I look for the pressure that gives Al2CoCu (P4/mmm) a Fermi velocity of 4.27 ×10⁵ m/s, within 0.01 ×10⁵ m/s. Method: LAK, run in VASP. Structural relaxation was done separately, with PBEsol. Only 0, 2.5, 5, 7.5 and 10 GPa can be computed, so I stay with those.

The first run, at 0 GPa, gives 4.22 ×10⁵ m/s. Since the first run sat at an extreme setting and gave too low a value, only one direction is left to search. The next run used 2.5 GPa. It gave 4.27 ×10⁵ m/s. That is within the tolerance, so I stop here.